# A wanted formation energy among crystals that contain titanium

I look for a formation energy of -0.6079 eV/atom, within 0.0800 eV/atom, among 14 crystals that contain titanium. Each candidate is calculated separately with LDA in SIESTA. Each candidate's mean nearest-neighbour distance, taken from earlier calculations, is shown below.

| candidate | mean nearest-neighbour distance (Å) |
|---|---|
| Ti3NbSi4 (Pmmm) | 2.57 |
| TiAg4Se2S2 (Fmm2) | 2.40 |
| ZrHf2Ti3Al2Ni (Pm) | 2.63 |
| Hf2Ti2NbN5 (Cm) | 2.13 |
| ZrTi3Si3Ge (Pm) | 2.51 |
| ZrTiN2 (P-6m2) | 2.17 |
| TiNbC2 (P4/mmm) | 2.17 |
| TiRu (CsCl type) | 2.62 |
| TiMo3S8 (Imm2) | 2.38 |
| HfTiPb2O6 (P4/mmm) | 2.12 |
| TiSnSe3S (Cm) | 2.53 |
| Ti3VSi4 (Pm) | 2.43 |
| HfTiMo2N2 (Pm) | 2.09 |
| TiMoN (P3m1) | 2.06 |

My choice follows earlier results for crystals that contain titanium, in which the formation energy is mostly higher where the mean nearest-neighbour distance is larger.

1. I begin with ZrTiN2 and get a formation energy of -2.2754 eV/atom.
2. That is below the target. Next is ZrHf2Ti3Al2Ni, with a larger mean nearest-neighbour distance of 2.63 Å. Result: -0.2923 eV/atom.
3. A straight line through the last two results puts the target at a mean nearest-neighbour distance of about 2.56 Å. Of those left, Ti3NbSi4 comes nearest, at 2.57 Å. It gives -0.5795 eV/atom.

This is the crystal I was looking for.